Goal: the biaxial strain in the (0001) plane at which the mean nearest-neighbour distance of Al2SbAs (R3m) reaches 2.5051 Å, within 0.0010 Å. Calculations use r2SCAN in VASP. The choice is limited to -1.5, -0.75, 0, +0.75 and +1.5 %. Runs at other settings are not possible.

The search starts at 0 %, which gives 2.5188 Å. Current value: too high. Since stretching a crystal usually moves its atoms apart, the search moves toward -0.75 %. The run at -0.75 % gives 2.5121 Å.

The last two points on a straight line give about -1.53 % for the target. The run goes to -1.5 %, the nearest option, and gives 2.5055 Å. The target was 2.5051 Å. This result is within the tolerance. No further runs are needed.